Among 11 crystals that contain iron, a transverse speed of sound of 2.40 km/s (tolerance 0.04 km/s) is sought. Each candidate is calculated in turn with PET-OMat-S using UPET. Known values of mean atomic mass for the candidates:

```
candidate     structure  mean atomic mass (u)
Fe2Ni3             C2/m                 57.55
MnFe2Co3Ni2        Pmmm                 57.60
Ga3Fe3Co4Ni2      P-3m1                 60.82
DyFePd4           P-6m2                107.34
Fe2Co7Pd           P3m1                 63.06
MnFePd6           Fm-3m                 93.66
La4Mn3FeSi4        Pmm2                 74.05
CaFe2PbO6        P4/mmm                 45.50
FeCo2Ni            R-3m                 58.10
LiTiFePt          F-43m                 76.43
Fe3CoNi3             Cm                 57.51
```

Among crystals that contain iron, a higher mean atomic mass mostly goes with a lower transverse speed of sound, according to earlier results. The search uses this.

The search starts with La4Mn3FeSi4, which gives 2.21 km/s. Too low. The next choice is Fe2Co7Pd, whose mean atomic mass is lower at 63.06 u. It yields 2.42 km/s. The target of 2.40 km/s is met by Fe2Co7Pd, at 2.42 km/s, after two runs.